The question was at which biaxial strain in the (010) plane the volume per atom of Ba3SrCu4O8 (Cm) reached 16.775 Å³, within 0.050 Å³. It was answered with MACE-MPA-0 calculations in MACE. Runs were available for 0, +1, +2 and +3 %, and only for these.

A first run was made at 0 %. It gave 16.465 Å³. +1 % was run next and gave 16.686 Å³. It lay on the side indicated by physics, since stretching a crystal usually gives it more volume and the value so far had been too low.

Since the last step had not gone far enough, the search continued to +3 %. The result was 17.146 Å³. Since the results at +1 % and +3 % bracketed the target, the next run was at +2 %, which lies between them. The result was 16.912 Å³. For the target of 16.775 Å³, the search stopped at the neighbouring settings +1 % and +2 %, whose results lay on opposite sides of it and outside the tolerance. Of these, +1 % came closer, with 16.686 Å³. A straight-line estimate between the two gave about +1.4 %.